For CsCl (CsCl type) I looked for the share of Cl replaced by Br that gives a volume per atom of 35.12 Å³, accepting a deviation of up to 0.20 Å³. The calculations were done with PET-OMAD-S in UPET. The settings open to me are 0, 33.3, 66.7 and 100 %. Nothing in between can be run.

A first calculation at 66.7 % yields 36.64 Å³. This is above the target, but one run alone does not show the trend. The second run, at 33.3 %, gives 35.14 Å³. That is within tolerance, so I stopped there.